### Adjusting the strain along [0001] under uniaxial stress to reach a required volume per atom of Lu3Ga5Ni (P-62m)

The aim is to find the strain along [0001] under uniaxial stress that brings the volume per atom of Lu3Ga5Ni (P-62m) to 18.47 Å³, with a tolerance of 0.01 Å³. Runs were done with MACE-MPA-0 in MACE 0.3.16. Calculations can be carried out at -1, -0.5, 0, +0.5 and +1 % only.

The first run, at -1 %, gives 18.36 Å³. The value so far is too low. Since stretching a crystal usually gives it more volume, the next run uses -0.5 %, which gives 18.40 Å³. A linear estimate from the last two runs puts the target at about +0.38 %. The closest setting available, +0.5 %, was used and gives 18.47 Å³. The target of 18.47 Å³ is thus met within tolerance, and the search stops here.